The search described below seeks the biaxial strain in the (0001) plane at which GaIn3Se3S (P3m1) has a density of 5.24 g/cm³, within 0.01 g/cm³, with every run done with PBE+D3(BJ) in GPAW 26.7.0. Runs are available at -1.6, -0.8, 0, +0.8 and +1.6 % and at no other settings, which means the setting in question can only be one of these.

Starting at +0.8 %, the calculation gives 5.19 g/cm³. It is known that stretching a crystal usually lowers its density. With the current value too low, this pointed the search toward -0.8 %, and the run there gave 5.30 g/cm³. A straight line through the last two runs reaches the target at about +0.07 %, so the nearest available setting, 0 %, is taken next and gives 5.24 g/cm³. This satisfies the tolerance, and the search is complete.